Using MACE with MACE-MPA-0, we search for the biaxial strain in the (100) plane at which TiNbAl6 (C2/m) has an in-plane stress of -8.230 GPa, to within 0.700 GPa. Runs can be done at -2, -1, +1 and +2 %, but not at any setting in between or beyond.

The first run, at +1 %, gives 3.120 GPa.

So far the value is too high. Since more stretching needs more tensile stress, the next setting to try is -2 %, which gives -7.793 GPa.

That meets the target of -8.230 GPa. The search is complete after two runs.